The density of states near the Fermi level of HfB2 (P6/mmm) should come to 0.195 states/eV per atom, within 0.005 states/eV per atom. The thickness of a film with (10-11) faces that achieves this is sought with HSE06 in the unnamed plane-wave code. The crystal structures were relaxed beforehand with r2SCAN. At 6.4, 10.6, 14.9 and 19.2 Å a run is possible, and at no other setting.

A first calculation at 6.4 Å returns 0.219 states/eV per atom.

Already at an end of the range, the first run gave a value that is too high. That leaves settings on one side only. Next is 14.9 Å, which gives 0.143 states/eV per atom.

The target lies between the results at 6.4 Å and 14.9 Å. So 10.6 Å, between them, comes next. It gives 0.197 states/eV per atom.

That is within the tolerance of the target, so the search ends.

All runs described above are listed below in the order they were made.

```
thickness (Å)  DOS within 0.2 eV of the Fermi level (states/eV per atom)
6.4                                                                0.219
14.9                                                               0.143
10.6                                                               0.197
```